Target: a lattice parameter b of 4.19 Å for Bi2Sb2Se3S3 (Cm), within 0.01 Å. The setting to vary is the share of Se replaced by Te. All runs use PBE+D3 in CP2K 2026.2. Only 0, 33.3, 50, 83.3 and 100 % can be used. Other settings are not available for runs.

The opening run uses 33.3 %. It yields 4.10 Å. The result lies below the target. A second setting is needed to see the trend. At 0 %, the value is 4.05 Å. A straight line through the last two runs reaches the target at about 93 %. The nearest available setting is 100 %. It gives 4.19 Å. That is close enough to 4.19 Å. No further runs are needed.